## AlBPN (Cm): reaching a set volume per atom by adjusting strain along [001] under uniaxial stress

The aim of this search is the strain along [001] under uniaxial stress that brings the volume per atom of AlBPN (Cm) to 11.697 Å³ within 0.004 Å³. All runs use PET-OMAD-S in UPET 0.3.1. My runs are restricted to -0.5, 0, +0.5 and +1 %.

My first calculation was at 0 %. The result is 11.727 Å³.

The value so far was too high. Since stretching a crystal usually gives it more volume, I moved to −0.5 %, on the side this points to, and obtained 11.695 Å³.

That is close enough to the target of 11.697 Å³, and the search ends here.